Which of the crystals of space group C2/c that contain carbon has the wanted volume per atom

Using PET-OMat-S in UPET 0.3.1, we calculate the volume per atom of 10 crystals of space group C2/c that contain carbon one at a time until one lies within 0.2 Å³ of 11.9 Å³. The mean atomic mass of every candidate is already known and is listed below.

```
candidate  mean atomic mass (u)
K2CO3                     23.03
TaNb2C3                   67.13
CsLuC2O6                  42.79
HfNb2CN2                  67.39
TiTaWC3                   74.78
Ag2CO3                    45.96
Mn5C2                     42.67
Ta2VC3                    74.81
Ta2NbC3                   81.81
CaC2                      21.37
```

For crystals of space group C2/c that contain carbon, earlier results link a higher mean atomic mass to a smaller volume per atom in most cases. The choice of candidates follows this rule. For CaC2, the first candidate, the calculation gives 16.2 Å³. Since the value is above the target, the next choice is TaNb2C3, whose mean atomic mass is higher at 67.13 u. The result is 11.4 Å³. We need a higher value and therefore a lower mean atomic mass. The next candidate, Ag2CO3 (45.96 u), yields 14.7 Å³. The earlier results narrow the wanted mean atomic mass to the range from 45.96 u to 67.13 u. None of the candidates not yet computed lies inside it, so the search stops here. The result closest to 11.9 Å³ was that of TaNb2C3, 11.4 Å³.